Strain along [110] under uniaxial stress as a control parameter for the band gap of PbTe (rock salt)

Calculations at the HSE06 level with the unnamed code were used to find the strain along [110] under uniaxial stress for which the band gap of PbTe (rock salt) equals 0.884 eV to within 0.020 eV. Only the settings 0, +1.5, +3 and +4.5 % could be sampled in the calculations.

At 0 %, a value of 1.180 eV was obtained. The first run sat at the edge of the available settings and exceeded the target. The search therefore moved inward to +3 %, where the result was 0.945 eV. The direction of the last step was correct, but a larger change was needed. At +4.5 %, a value of 0.822 eV was found. No setting was found that meets the tolerance. The results for +3 % and +4.5 %, two neighbouring settings, lie on either side of 0.884 eV. With 0.945 eV, +3 % comes closest. Interpolating linearly between the two results gives an estimate of about +3.7 %.